Here the task is to find, among 12 crystals of space group P4/mmm, a crystal with a bulk modulus of 379.7 GPa, within 9.0 GPa. The bulk modulus is calculated in MACE 0.3.16 with MACE-MPA-0, candidate by candidate. Earlier calculations give the volume per atom of each candidate, as listed below.

```json
[
  {"candidate": "Na2TaNbO6", "volume per atom (Å³)": 12.75},
  {"candidate": "InAg6Sn", "volume per atom (Å³)": 19.27},
  {"candidate": "TaMoC2", "volume per atom (Å³)": 10.87},
  {"candidate": "Co2RhW", "volume per atom (Å³)": 12.69},
  {"candidate": "CoRu2Mo", "volume per atom (Å³)": 13.48},
  {"candidate": "Al5Co", "volume per atom (Å³)": 14.74},
  {"candidate": "Cu9Pt2Rh", "volume per atom (Å³)": 12.89},
  {"candidate": "BaAl2PbO6", "volume per atom (Å³)": 11.84},
  {"candidate": "HfTiGe2O6", "volume per atom (Å³)": 12.95},
  {"candidate": "Sr2HfTaO6", "volume per atom (Å³)": 13.78},
  {"candidate": "NaNb2FeO6", "volume per atom (Å³)": 12.93},
  {"candidate": "Eu2TeS", "volume per atom (Å³)": 30.50}
]
```

For crystals of space group P4/mmm, previous results indicate that the bulk modulus is mostly lower where the volume per atom is larger. The search uses this to select candidates.

First, Co2RhW is calculated. Its bulk modulus comes out as 279.4 GPa. Too low a result calls for a smaller volume per atom. The choice falls on TaMoC2, whose volume per atom is 10.87 Å³, and it gives 382.8 GPa. The result agrees with 379.7 GPa within the tolerance, which identifies this crystal as the one sought.